Consider 10 crystals of space group Imm2 that contain germanium. Using PET-MAD-S 1.6 in UPET, we calculate the maximum zone-centre phonon frequency without LO shift candidate by candidate until one reaches 384.9 cm⁻¹ within 40.0 cm⁻¹.

We begin with the mean atomic mass, already known for each candidate and collected in the table.

| candidate | mean atomic mass (u) |
|---|---|
| GeBi2Te3Se | 136.05 |
| GeSnC14 | 22.47 |
| GePbC14 | 28.00 |
| SiGe2 | 57.78 |
| Si2Ge | 42.93 |
| In2GeTe2S2 | 88.80 |
| Sc2GeTe2Se2 | 82.24 |
| W3Si5Ge | 84.95 |
| Si4GeC5 | 24.50 |
| GeSn4C | 93.25 |

For crystals of space group Imm2 that contain germanium, earlier results indicate that mean atomic mass and maximum zone-centre phonon frequency without LO shift mostly run against each other. A higher mean atomic mass tends to mean a smaller value of maximum zone-centre phonon frequency without LO shift, and we let this steer the search. For Si2Ge, our first candidate, the result is 481.6 cm⁻¹. The value lies above the target, so the next candidate should have a higher mean atomic mass. We take SiGe2, with 57.78 u, and obtain 400.1 cm⁻¹. This crystal is therefore the one we were looking for.